On the change in volume per atom of indium-doped crystals that contain phosphorus and the choice of a crystal with a set value

Which of 14 indium-doped crystals that contain phosphorus comes to a change in volume per atom of 1.072 %, within 0.080 %, was determined through successive r2SCAN calculations in the unnamed plane-wave code, one candidate per run.

Values of the distance to the site's neighbours from earlier calculations are available for all candidates and are given in the table.

```
candidate,crystal structure,defect,mean distance to neighbours (Å)
MgSnAsP,I2_12_12_1,"In-doped, cell of 40 atoms",2.6227
SrCaZn4P4,C2/m,"In-doped, cell of 30 atoms",2.5546
ZnGeP2,I-42d,"In-doped, cell of 40 atoms",2.5248
Pd5SnP,P4/mmm,"In-doped, cell of 28 atoms",2.8515
Zn2Ge2As3P,C2,"In-doped, cell of 32 atoms",2.5738
Mg2PN3,Cmc2_1,"In-doped, cell of 48 atoms",2.3215
CaMgHf2P4,P4/mmm,"In-doped, cell of 64 atoms",2.7014
Al3GaP2N2,P3m1,"In-doped, cell of 32 atoms",2.2113
Zn2Si2As3P,C2,"In-doped, cell of 48 atoms",2.5604
CdP2,Pna2_1,"In-doped, cell of 24 atoms",2.6119
Cd2AsP3,C2,"In-doped, cell of 24 atoms",2.7173
BeCdSn2P4,I-4,"In-doped, cell of 32 atoms",2.5376
Al3Ga4As5P2,R3m,"In-doped, cell of 42 atoms",2.5861
Al5GaAs2P4,P3m1,"In-doped, cell of 48 atoms",2.5408
```

Earlier results for indium-doped crystals that contain phosphorus show that those with a larger distance to the site's neighbours mostly have a smaller change in volume per atom, and this trend guided the choice.

For In-doped CdP2, the first crystal calculated, the change in volume per atom is 0.797 %. The value being too low, the search turns to In-doped SrCaZn4P4, which has a smaller distance to the site's neighbours (2.5546 Å). Its calculated value is 2.118 %. A straight line through the last two results puts the target at a distance to the site's neighbours of about 2.6000 Å. Of the remaining candidates, In-doped Al3Ga4As5P2 comes closest with 2.5861 Å, and it gives 1.149 %. Its result meets the target of 1.072 % within the tolerance, which identifies it as the crystal sought.